Which of 12 crystals that contain lutetium has a volume per atom of 17.45 Å³, within 0.60 Å³? We calculate the volume per atom one candidate at a time with PBE in VASP.

Below, each candidate appears with its mean atomic mass, which is already known.

```
candidate    structure  mean atomic mass (u)
LuNiAs            Cmcm                102.86
Lu3Cr6NiC2        Cmcm                 76.63
LuGa3Te4          I422                111.82
La2LuAlO6           Cm                 57.58
CsLuTeSe          Pmm2                128.61
Dy2Lu2Ni2C5       Pmm2                 77.49
LuV2Fe10          Immm                 64.25
Lu3Mn2GePb2       Cmcm                140.23
LuGaAg2O4          P-1                 65.55
La2LuAlO6        P-6m2                 57.58
LuBi2N3           Immm                105.83
LuFeC4          I4/mmm                 46.48
```

We choose candidates with one rule in mind: in earlier results for crystals that contain lutetium, those with a higher mean atomic mass mostly had a larger volume per atom.

The calculation for Lu3Mn2GePb2, our first candidate, gives a volume per atom of 22.37 Å³. The value is above the target. A lower mean atomic mass is therefore sought, and CsLuTeSe (128.61 u) is calculated next, giving 47.20 Å³. This step, to CsLuTeSe, went against the expected trend and away from the target. So the mean atomic mass is only part of the picture, and the search continues. To bring the value down, the next crystal needed a lower mean atomic mass. I took LuFeC4, with 46.48 u, and the result was 8.95 Å³. Following a straight line through the last two points, we look for a mean atomic mass near 64.73 u. That leads to LuV2Fe10 (64.25 u), with a result of 12.69 Å³. From the last two results, a linear estimate places the target at a mean atomic mass of about 86.87 u. Among the candidates left, Dy2Lu2Ni2C5 with 77.49 u is nearest. It gives 13.74 Å³. That's too low, so next is a crystal with a higher mean atomic mass: LuNiAs, at 102.86 u. It gives 17.36 Å³. The value is within the tolerance, so the search ends with this crystal after six runs.